For MnNi (R-3m), the biaxial strain in the (0001) plane is to be found at which the Fermi velocity comes to 2.98 ×10⁵ m/s, with a tolerance of 0.01 ×10⁵ m/s. The runs are done with LDA in GPAW. Only the settings -3, -1.5, 0, +1.5 and +3 % can be used for the runs.

The first run is made at 0 %, and 2.92 ×10⁵ m/s is obtained. The value is too low. Since the direction is not yet known, +3 % is tried next, and 2.77 ×10⁵ m/s is obtained.

The linear estimate from the last two runs is about −1.2 %. At −1.5 %, the closest setting available, 2.98 ×10⁵ m/s is obtained. The result lies close enough to the target, and no further runs are needed. In total, three runs were made.